# Selecting from crystals of space group I-42m by formation energy

Among 10 crystals of space group I-42m, which one has a formation energy of −3.3460 eV/atom (within 0.1000 eV/atom)? We compute candidates singly with PBEsol in VASP.

The table below lists the volume per atom for each candidate, taken from earlier calculations.

\begin{tabular}{lr}
\hline
candidate & volume per atom (Å³) \\
\hline
Zr2HfTaO8 & 10.9 \\
GaInCu2S4 & 19.5 \\
Au3PTe4 & 29.0 \\
GaAg2BiS4 & 23.8 \\
In2Ag7Au5Sn2 & 18.0 \\
K6ZnCdH10 & 17.5 \\
Si2GeSn5 & 29.2 \\
Zr3TiSe8 & 23.1 \\
RbScTi2O6 & 11.2 \\
HfTa3Se8 & 21.4 \\
\hline
\end{tabular}

Earlier results on crystals of space group I-42m guide the search. In that group, crystals whose volume per atom is larger mostly have a higher formation energy.

Au3PTe4 comes first. Its formation energy is 0.0939 eV/atom.

Too high, so we turn to a smaller volume per atom and pick Zr2HfTaO8 (10.9 Å³). The result is −3.2764 eV/atom.

With this the target −3.3460 eV/atom is reached, and this crystal is our answer. The search uses two runs.